Out of 8 crystals that contain silicon, we want the one with an elastic constant C11 of 115.3 GPa, give or take 4.0 GPa. Each candidate gets its own rVV10 run in the unnamed plane-wave code. Earlier calculations gave the mean nearest-neighbour distance for every candidate. The table lists them.

| candidate | structure | mean nearest-neighbour distance (Å) |
|---|---|---|
| Cr2SiGeSe6 | R3 | 2.412 |
| ZnAl2SiAs4 | I-42m | 2.437 |
| SiSbTe3 | R-3 | 2.638 |
| Cr2SiGeTe6 | R3 | 2.597 |
| ScSiSe3 | R-3 | 2.403 |
| ScSiTe3 | P-31m | 2.593 |
| SiO2 | CdI2 type | 1.814 |
| SiS2 | P4_2/nmc | 2.175 |

Earlier results on crystals that contain silicon tell us something. Mean nearest-neighbour distances and elastic constants C11 mostly move in opposite directions there. A larger mean nearest-neighbour distance points to a lower elastic constant C11. That guides the search.

The first run is ScSiTe3, and it gives 74.9 GPa.

The value is too low, so we move to a smaller mean nearest-neighbour distance. We take Cr2SiGeSe6 (2.412 Å) and get 117.3 GPa.

That is within the tolerance of the target. So we have found it, after two runs.